This section determines, by r2SCAN calculations in VASP, the biaxial strain in the (001) plane that brings the mean nearest-neighbour distance of Ti3PdSi4 (Pm) to 2.50 Å within 0.01 Å. The set of permitted settings is restricted to -2, -1, 0, +1 and +2 %.

The search begins at 0 %, where the value obtained is 2.46 Å. Present result: too low. Relevant relation: stretching a crystal usually moves its atoms apart. Next setting: +2 %. Result at +2 %: 2.50 Å. The deviation from 2.50 Å is within the tolerance. The search is complete after two runs.